### Locating a crystal with a chosen density among crystals that contain arsenic

The question is which of 9 crystals that contain arsenic has a density of 5.43 g/cm³, within 0.07 g/cm³. We calculate the density for one candidate at a time, with revPBE in GPAW 26.7.0. The table below lists the mean atomic mass of each candidate, which is already known.

| candidate | structure | mean atomic mass (u) |
|---|---|---|
| Al2GaAsP2 | Imm2 | 43.43 |
| Ga2AsP | R3m | 61.34 |
| Al2InAs3 | P3m1 | 65.59 |
| Al4SbAs3 | Pmm2 | 56.81 |
| Al2SbAs | P3m1 | 62.66 |
| InBAs2 | P-4m2 | 68.87 |
| GaBAs2 | P-4m2 | 57.59 |
| Al3SbAsP | Imm2 | 51.43 |
| AlBAs2 | P-4m2 | 46.91 |

For crystals that contain arsenic, earlier results indicate that the density is mostly higher when the mean atomic mass is higher. The next candidate is chosen with this in mind. The first calculation, for GaBAs2, gives 5.05 g/cm³. The result is below the target. We therefore choose a candidate with a higher mean atomic mass, namely Al2SbAs (62.66 u), and obtain 3.82 g/cm³. Al2SbAs does not follow the rule of thumb: its result lies further from the target. This shows that the mean atomic mass is not all that matters. The search continues. Since we are below the target, we move to a higher mean atomic mass. InBAs2, at 68.87 u, gives 5.40 g/cm³. Hence this crystal is the one we set out to find, and the search ends.